Worked solution: matching the volume per atom of TiN (rock salt) by choice of biaxial strain in the (110) plane

Question: for which biaxial strain in the (110) plane is the volume per atom of TiN (rock salt) equal to 9.802 Å³, within 0.020 Å³? I settle it with calculations at the MEAM level in LAMMPS 22 Jul 2025. For the calculations, I am limited to 0, +1, +2 and +3 %.

The first run, at 0 %, gives 9.542 Å³. With the value too low, I use the fact that stretching a crystal usually gives it more volume and pick +1 % next. This gives 9.673 Å³.

I draw a straight line through the last two results. It meets the target near +2.0 %, so I run at +2 %, the closest setting, and get 9.807 Å³. At +2 % I obtain 9.807 Å³, which is close enough to 9.802 Å³. The search took three runs.

All runs from the steps above are listed below in the order I made them.

```
strain (%)  volume per atom (Å³)
0                          9.542
1                          9.673
2                          9.807
```